# Locating a target ionisation energy among films with (110) faces

Calculations with LDA in the unnamed code, made for one candidate at a time, are to find which of 13 films with (110) faces has an ionisation energy of 7.95 eV, within 0.10 eV. The table below lists the band gap of each candidate, taken from calculations made earlier.

\begin{tabular}{lrrr}
\hline
candidate & crystal structure & film & band gap (eV) \\
\hline
CaF2(110) & fluorite & 3.8 Å & 6.20 \\
GaSb(110) & zinc blende & 17.1 Å & 0.38 \\
Ga2SbP(110) & – & 9 Å, P at the surface & 0.34 \\
AlAgTe2(110) & I-42d & 8.8 Å & 1.34 \\
SiO2(110) & rutile & 8.9 Å & 3.65 \\
MgV2O6(110) & C2/m & 12.7 Å & 2.53 \\
K3Sb(110) & Fm-3m & 8.7 Å & 0.19 \\
In4Se3(110) & Pnnm & 9.3 Å & 0.16 \\
PbTe(110) & rock salt & 9.0 Å & 0.73 \\
InSb(110) & zinc blende & 13.7 Å & 0.50 \\
Ga2SbAs(110) & – & 9 Å, As at the surface & 0.56 \\
Sn(110) & diamond & 7.1 Å, H-capped & 0.75 \\
SiS2(110) & I-42d & 9.5 Å & 2.24 \\
\hline
\end{tabular}

The choice of candidates rests on earlier results for films with (110) faces: in these, a larger band gap usually comes with a higher ionisation energy. First, Ga2SbAs(110) is calculated. Its ionisation energy comes out as 4.91 eV. This is too low, so a crystal with a larger band gap comes next: SiO2(110), with a band gap of 3.65 eV. It gives 7.98 eV. The result agrees with 7.95 eV within the tolerance, which identifies this crystal as the one sought.